Goal of this workflow: an in-plane stress of -4.684 GPa (within 1.000 GPa) for Zr2TiSiO8 (I-4m2), reached by adjusting the biaxial strain in the (001) plane. Each run is a rigid-ion Morse calculation in LAMMPS. The settings available for a run are -2, -1, +1 and +2 %, and nothing in between.

We start at -2 % and get -11.012 GPa.

We know that more stretching needs more tensile stress. With the current value too low, the workflow steps to -1 % and obtains -5.281 GPa.

This is within the tolerance of the target, so the search stops here.